## Finding a crystal with a target band gap among crystals that contain oxygen

We have 13 crystals that contain oxygen and want one with a band gap of 4.97 eV, give or take 0.10 eV. Each candidate gets its own SCAN calculation in VASP 6.6.1.

Earlier calculations already give the formation energy of each candidate, listed below.

\begin{tabular}{lrr}
\hline
candidate & structure & formation energy (eV/atom) \\
\hline
AlBiO3 & I4/mcm & -2.2715 \\
SrO & rock salt & -3.0464 \\
SnPbBi2O6 & Pmm2 & -1.2294 \\
Ba2ZrSnO6 & P4/mmm & -3.1074 \\
ZrHfSO & P3m1 & -2.0663 \\
ZrHfPb2O6 & Fm-3m & -2.7740 \\
La2YScO6 & P3m1 & -3.7607 \\
KCdCO3F & P-6m2 & -1.9426 \\
VAuO3 & R-3 & -1.5356 \\
SrHf2PbO6 & Fm-3m & -3.2773 \\
ScInO3 & Pna2\_1 & -2.8357 \\
BaCaZr2O6 & P4/mmm & -3.5924 \\
HfO2 & Pca2\_1 & -3.9044 \\
\hline
\end{tabular}

In earlier results for crystals that contain oxygen, candidates whose formation energy is higher mostly have a band gap that is smaller. This guides which one the search tries.

First up is ZrHfSO, yielding 0.00 eV. The result falls short. The next candidate, La2YScO6, has a lower formation energy of -3.7607 eV/atom and yields 3.96 eV. To raise the value, we try HfO2, with a formation energy of -3.9044 eV/atom, which is lower. It returns 4.91 eV. The result meets the target of 4.97 eV, so this crystal is the answer.